Searching crystals that contain cadmium for a target band gap

Among 12 crystals that contain cadmium, one with a band gap of 2.00 eV to within 0.05 eV is sought. Each candidate in turn is calculated with PBE in GPAW.

Earlier calculations give the formation energy of each candidate, as listed below.

| candidate | structure | formation energy (eV/atom) |
|---|---|---|
| ZnCdHgTe3 | Cc | −0.37 |
| Ca2CdPd | Amm2 | −0.49 |
| CdSnTe2 | R-3m | −0.28 |
| CaCd | CsCl type | −0.36 |
| Cd4TeS3 | Pmm2 | −0.59 |
| Mg3Zn4CdTe8 | Pm | −0.60 |
| Cd3HgSeS3 | P3m1 | −0.54 |
| Cd6Te2SeS3 | P31m | −0.55 |
| Mg2CdTe2Se | P3m1 | −0.84 |
| Mg5CdTe5Se | P31m | −0.86 |
| Mg3Cd3Te2SeS3 | P31m | −0.84 |
| BeCd2Te2Se | P3m1 | −0.45 |

The choice of candidates rests on earlier results for crystals that contain cadmium: in these, a higher formation energy usually comes with a smaller band gap.

For BeCd2Te2Se, the first candidate, the calculated band gap is 0.55 eV. Since the value is too low, Mg5CdTe5Se is chosen next for its lower formation energy of −0.86 eV/atom. It yields 1.98 eV. It is thus the crystal that was looked for.